Finding the pressure that gives TaNbC2 (P-6) a chosen density

The pressure is adjusted until the density of TaNbC2 (P-6) lies within 0.020 g/cm³ of 10.276 g/cm³. Each run uses PET-OMat-S as implemented in UPET. The search is restricted to 0, 2.5, 5, 7.5 and 10 GPa, since runs are possible at these settings alone.

The first run, at 0 GPa, gives 10.001 g/cm³.

The last result was too low. The correction follows from the fact that pressure raises the density. The next run was made at 5 GPa. This gave 10.195 g/cm³.

The last two runs suggest, by a linear estimate, a setting of about 7.1 GPa. The closest available one is 7.5 GPa. It gives 10.285 g/cm³.

The result meets the target of 10.276 g/cm³ within the tolerance. No further run is needed, and the search ends after three runs.

For reference, the following table gathers the runs in their original order.

```
pressure (GPa),density (g/cm³)
0,10.001
5,10.195
7.5,10.285
```